**Screening crystals of four elements by effective electron mass**

The task is to find, among 8 crystals of four elements, a crystal whose effective electron mass is 1.249 mₑ to within 0.040 mₑ. I run r2SCAN+D3(BJ) calculations in the unnamed plane-wave code for one candidate after another. The geometries were fixed in advance by a relaxation with PBEsol, and these calculations used them as they were. Earlier calculations give the band gap of each candidate, listed in the table below.

| candidate | structure | band gap (eV) |
|---|---|---|
| Al3Ga4InSb8 | Pm | 0.58 |
| LaTa2AgO7 | I-4m2 | 1.63 |
| Ga2In3As2P3 | R3m | 0.53 |
| Na8TiSn3O12 | C2 | 3.43 |
| Mg2SiSnN4 | I-4 | 2.62 |
| MgZnSn2O6 | R3 | 2.65 |
| Zr2HfSi3N8 | Pm | 2.39 |
| Na8Ti3SnO12 | C2 | 3.49 |

Earlier results for crystals of four elements show that those with a larger band gap mostly have a larger effective electron mass. I use this to guide my choice. For MgZnSn2O6, the first crystal I calculate, the result is 0.266 mₑ. That is too low, so I turn to a crystal with a larger band gap: Na8Ti3SnO12, whose band gap is 3.49 eV. It gives 1.263 mₑ. So this is the crystal the search was after, and I stop here.